The search covers 12 crystals that contain nickel and seeks a density of 10.4 g/cm³, within 0.3 g/cm³, using PET-OMat-S in UPET for one candidate after another. The table below gives the known mean atomic mass for all candidates.

| candidate | structure | mean atomic mass (u) |
|---|---|---|
| BaNi2P2 | I4/mmm | 63 |
| MnInNiSn | F-43m | 87 |
| In3Ni2Cu2Sn | Pmm2 | 88 |
| Fe7NiN2 | P4/mmm | 48 |
| GaNi6Bi | Pmm2 | 79 |
| CoNiPd2Pt2 | P4mm | 120 |
| Ni3Pt3SiGe2 | Pm | 104 |
| AlNi6Bi | Pmm2 | 74 |
| Mn2CoNi | P4/mmm | 57 |
| FeNi2W7 | Amm2 | 146 |
| Al6Co2NiCuPt2 | Pmm2 | 66 |
| Ni3Pt | Cmmm | 93 |

In earlier results for crystals that contain nickel, the density is mostly higher when the mean atomic mass is higher. The candidates are chosen with this in mind.

Ni3Pt comes first and gives 12.6 g/cm³.

The value is too high, so AlNi6Bi, with a lower mean atomic mass of 74 u, comes next and gives 9.7 g/cm³.

The last two results, joined by a straight line, point to a mean atomic mass of about 79 u. GaNi6Bi (79 u) lies nearest and gives 10.3 g/cm³.

With this match, the search concludes after three runs.